For MgTiO3 (P4mm), we vary the pressure and calculate the density with PET-OMAD-S in UPET until it meets 3.2 g/cm³, within 0.1 g/cm³. Our setup supports runs at 0, 5, 10 and 15 GPa only.

Starting at 15 GPa, the calculation gives 3.8 g/cm³. Because pressure raises the density, a result that is too high points to 5 GPa as the next setting. That run gives 3.5 g/cm³. Since the last step did not go far enough, the next run lies beyond it, at 0 GPa, and gives 3.3 g/cm³. That is within the tolerance, which ends the search after three runs.